Aim: find the pressure at which Mg (hcp) has a lattice parameter c of 5.169 Å (tolerance 0.003 Å). Method: RPBE, run in VASP. We are restricted to 0, 0.5, 1 and 1.5 GPa. Any other setting cannot be run.

Run 1, at 0 GPa, gives 5.214 Å. The result is too high, and pressure usually shortens the lattice parameters. Moved to 0.5 GPa accordingly, which gives 5.189 Å. Drawing a straight line through the last two points puts the target near 0.90 GPa. The closest setting on offer is 1 GPa. Result: 5.167 Å. Inside the tolerance, so search finished. Total: three runs.